## Which biaxial strain in the (001) plane gives ZrHfO4 (Pmmn) the wanted volume per atom

We searched for the biaxial strain in the (001) plane that gave ZrHfO4 (Pmmn) a volume per atom of 11.686 Å³, within 0.020 Å³. The calculations used PBE in VASP 6.6.1. We could run the calculations at 0, +0.8, +1.6 and +2.4 % and at no other settings.

The first run was at +2.4 %. It gave 11.836 Å³. So far the result was too high. It is known that stretching a crystal usually gives it more volume. That pointed to +1.6 % as the next setting. The run gave 11.681 Å³. This was within the tolerance. The search stopped.